**A search of crystals of three elements by formation energy**

I used LDA in ABINIT 10.8.3 to find which of 12 crystals of three elements reaches a formation energy of -2.99 eV/atom. The tolerance was 0.10 eV/atom, and each run covered one candidate.

The volume per atom of every candidate is already known from earlier calculations. I have listed them below.

```
candidate              volume per atom (Å³)
Li3ScPd4 (Im-3m)                      13.42
ScInO3 (R3c)                          11.77
HfTiC2 (P4/mmm)                       10.87
LiAlSi (half-Heusler)                 16.57
MgZnO2 (R3m)                          11.38
Mg3PbB (Pm-3m)                        19.20
HfGeO4 (Cmmm)                         10.58
HfZnAu2 (Heusler)                     16.51
Ga4SbAs3 (I-42m)                      23.30
VWSi (half-Heusler)                   16.20
Zn2HgS3 (P3m1)                        20.39
NaLi2As (Heusler)                     15.37
```

The choice was guided by earlier results for crystals of three elements. In those, a larger volume per atom mostly came with a higher formation energy.

1. The first candidate is Li3ScPd4. Its formation energy comes out as -0.59 eV/atom.
2. Too high, so I picked HfGeO4, whose volume per atom is smaller at 10.58 Å³. Its result is -2.93 eV/atom.

That matches the target of -2.99 eV/atom. The search ends with this crystal, after two runs.